Biaxial strain in the (11-20) plane required for a target volume per atom in Mg3HgSe2S2 (P3m1)

Task: find the biaxial strain in the (11-20) plane at which the volume per atom of Mg3HgSe2S2 (P3m1) reaches 24.899 Å³, within 0.040 Å³. Calculations with PBEsol in VASP 6.6.1 answer this. Runs are possible only at -3, -2, -1 and 0 %.

At 0 %, the result is 25.031 Å³. The current value is too high, and stretching a crystal usually gives it more volume. The search therefore moves to -1 %. The result there is 24.811 Å³. Look at -1 % and 0 %. No other setting lies between them. The target of 24.899 Å³ falls between their results. But both results miss the tolerance. So the search ends with -1 % as the closest, at 24.811 Å³. Drawing a straight line between the two results gives about -0.6 %.